We're looking through 11 crystals of space group P-6m2 that contain bismuth for a maximum atomic spin moment of 0.91 μB, with a tolerance of 0.10 μB. The maximum atomic spin moment of each candidate is calculated with PBE in VASP 6.6.1 as we go.

Earlier calculations have the density of states near the Fermi level for all the candidates, listed below.

<table>
<tr><th>candidate</th><th>DOS within 0.2 eV of the Fermi level (states/eV per atom)</th></tr>
<tr><td>Mn2BiSb</td><td>0.54</td></tr>
<tr><td>Mn3GaFe3Bi</td><td>0.87</td></tr>
<tr><td>Cr3Co3Bi2</td><td>1.06</td></tr>
<tr><td>Cr2BiSb</td><td>0.58</td></tr>
<tr><td>Cr3Fe3Bi2</td><td>0.94</td></tr>
<tr><td>Co4GeBi</td><td>1.18</td></tr>
<tr><td>La2FeBiO6</td><td>0.30</td></tr>
<tr><td>Mn6GaBi</td><td>0.90</td></tr>
<tr><td>Cr2BiP</td><td>0.54</td></tr>
<tr><td>Mn6SnBi</td><td>0.85</td></tr>
<tr><td>GaCo4Bi</td><td>1.62</td></tr>
</table>

Because earlier results for crystals of space group P-6m2 that contain bismuth show a higher density of states near the Fermi level mostly paired with a smaller maximum atomic spin moment, the density of states near the Fermi level guides which candidate to try.

Starting with Cr2BiP, we get a maximum atomic spin moment of 2.88 μB. That is too high, so a crystal with a higher density of states near the Fermi level comes next: Co4GeBi, with a density of states near the Fermi level of 1.18 states/eV per atom. It gives 0.89 μB. So the search is over, since this crystal is the one being looked for.